For LiNbS3 (R-3), I look for the strain along [1-100] under uniaxial stress at which the effective hole mass comes to 0.699 mₑ, within 0.006 mₑ, using PBEsol in VASP 6.6.1. The available runs cover -1.5, -0.75, 0 and +0.75 %, with nothing in between.

The first result, at 0 %, is 0.768 mₑ. That is too high, and one run does not tell me which way to go, so I make a second run at −1.5 %. It gives 0.695 mₑ. This meets the target 0.699 mₑ within the tolerance, so no further runs are needed. Interpolating between the runs, exactly 0.699 mₑ would come at about −1.418 %.